Calculations with LDA in the unnamed code are carried out on 16 crystals of four elements, one at a time, to find one with an elastic constant C33 of 390 GPa, within 20 GPa. Earlier calculations provide the volume per atom for every candidate, as summarised in the following table.

```json
[
  {"candidate": "Zn5CdS5O", "structure": "P3m1", "volume per atom (Å³)": 18.088},
  {"candidate": "Sr2TiBiO6", "structure": "P4/mmm", "volume per atom (Å³)": 13.444},
  {"candidate": "CaBiAsO6", "structure": "P312", "volume per atom (Å³)": 12.622},
  {"candidate": "Y2ScAlN4", "structure": "R-3m", "volume per atom (Å³)": 11.722},
  {"candidate": "SrNbSbS6", "structure": "P312", "volume per atom (Å³)": 24.064},
  {"candidate": "Ba2TiRuO6", "structure": "P4/mmm", "volume per atom (Å³)": 12.109},
  {"candidate": "LiFeSeS", "structure": "P3m1", "volume per atom (Å³)": 17.071},
  {"candidate": "Cs2RbTaO8", "structure": "I-42m", "volume per atom (Å³)": 16.648},
  {"candidate": "Na2TaNbO6", "structure": "P4/mmm", "volume per atom (Å³)": 11.998},
  {"candidate": "ZnCr6GeC2", "structure": "P4/mmm", "volume per atom (Å³)": 10.743},
  {"candidate": "Mn6ZnGeC2", "structure": "P4/mmm", "volume per atom (Å³)": 10.305},
  {"candidate": "Sc2CdSnO6", "structure": "P-6m2", "volume per atom (Å³)": 12.639},
  {"candidate": "Cs2GeI5Br", "structure": "I4mm", "volume per atom (Å³)": 36.658},
  {"candidate": "LaAl2BiO6", "structure": "P4/mmm", "volume per atom (Å³)": 10.368},
  {"candidate": "TiCoNiSi6", "structure": "I4mm", "volume per atom (Å³)": 13.584},
  {"candidate": "Ti2Pt2SiGe", "structure": "P-4m2", "volume per atom (Å³)": 16.573}
]
```

Previous calculations on crystals of four elements show a tendency for the elastic constant C33 to be lower when the volume per atom is larger. This tendency informs the choice of the next candidate.

1. For Y2ScAlN4, the first crystal considered, the calculation gives 416 GPa.
2. The target has been exceeded, which calls for a larger volume per atom. The next candidate is Sc2CdSnO6, with 12.639 Å³, and the result is 150 GPa.
3. This is too low, so a crystal with a smaller volume per atom is chosen next: Na2TaNbO6, with a volume per atom of 11.998 Å³. It gives 484 GPa.
4. Being above the target, this result points to a crystal with a larger volume per atom. CaBiAsO6, whose volume per atom is 12.622 Å³, gives 120 GPa.
5. Since the result falls short of the target, the next candidate should have a smaller volume per atom. Ba2TiRuO6, at 12.109 Å³, is selected and yields 384 GPa.

This crystal is therefore the one sought, and the search ends after five runs.